# Determination of the strain along [001] under uniaxial stress at which Mn3W3B4 (Amm2) attains a specified volume per atom

The strain along [001] under uniaxial stress at which the volume per atom of Mn3W3B4 (Amm2) reaches 10.08 Å³, within 0.01 Å³, is sought. It is determined by calculations with PBEsol in GPAW. No settings other than 0, +1, +2 and +3 % are available for runs.

The search is begun at 0 %, where 9.98 Å³ is found. Because stretching a crystal usually gives it more volume, a value that is too low indicates on which side the search should continue. Accordingly, +1 % is tried next, and 10.03 Å³ is obtained.

From a straight line through the two latest points, the target is expected at about +2.0 %. A run at +2 %, the nearest possible setting, gives 10.08 Å³. The target of 10.08 Å³ is thus reached within the tolerance, and the search ends here.